Among 11 crystals that contain platinum, a crystal with a maximum zone-centre phonon frequency without LO shift of 197.84 cm⁻¹, within 9.00 cm⁻¹, is sought. The candidates are calculated individually with PET-OMAD-S in UPET 0.3.1. The table below gives the known mean atomic mass for every candidate.

| candidate | structure | mean atomic mass (u) |
|---|---|---|
| Ba2NiPtSe6 | P-3m1 | 100.23 |
| Zn3Ga2Pt3 | Pmm2 | 115.10 |
| PtAs2 | Pa-3 | 114.97 |
| Al2CuPt | P-3m1 | 78.15 |
| PtIr3 | P-6m2 | 192.94 |
| V3Pt | Pm-3n | 86.98 |
| PdPtTe2 | R3m | 139.18 |
| PtIrSi2 | Pmn2_1 | 110.87 |
| Pt2SiGe | Pmn2_1 | 122.72 |
| Ti2PtMoSi4 | Pm | 62.39 |
| AgPtW2 | Pmm2 | 167.66 |

For crystals that contain platinum, previous results indicate that the maximum zone-centre phonon frequency without LO shift is mostly lower where the mean atomic mass is higher. The choice of candidates is guided accordingly. Pt2SiGe is calculated first. Its maximum zone-centre phonon frequency without LO shift is 392.16 cm⁻¹. Since the value exceeds the target, the next candidate has a higher mean atomic mass. This is PtIr3 (192.94 u), which yields 204.47 cm⁻¹. This is the crystal that was sought, and the search ends here.